### Screening crystals that contain molybdenum by formation energy

Which of 12 crystals that contain molybdenum has a formation energy of −0.52 eV/atom, within 0.03 eV/atom? We calculate the formation energy for one candidate at a time with PBEsol in the unnamed code.

The table below gives the volume per atom for each candidate, as obtained in earlier calculations.

```
candidate           volume per atom (Å³)
MoSn2 (P6_222)                     19.12
WMo2Si6 (C222)                     13.25
WMoN (I4_1md)                      11.82
Zr2MoC2N (P3m1)                    11.58
WMoN2 (R3)                          9.86
Co2WMo (Cmmm)                      12.61
TaMo2N3 (P6_3/mmc)                 10.06
CrMoCN (P-6m2)                      8.98
HfW2MoO8 (P2/m)                    11.42
Mo2GeC (P6_3/mmc)                  13.03
Rh9Mo (P-6m2)                      13.71
WMo2 (C2/m)                        15.45
```

Within crystals that contain molybdenum, earlier results show the volumes per atom and formation energies mostly rising together, with a larger volume per atom usually meaning a higher formation energy. This is what guides our choice. Starting with MoSn2, we get 0.10 eV/atom. That is too high, so next comes a crystal with a smaller volume per atom: WMo2, whose volume per atom is 15.45 Å³. It gives −0.01 eV/atom. Too high, so we move to a smaller volume per atom and try WMo2Si6 (13.25 Å³). Its result is −0.51 eV/atom. So this is the crystal in question, and no further candidates need to be checked.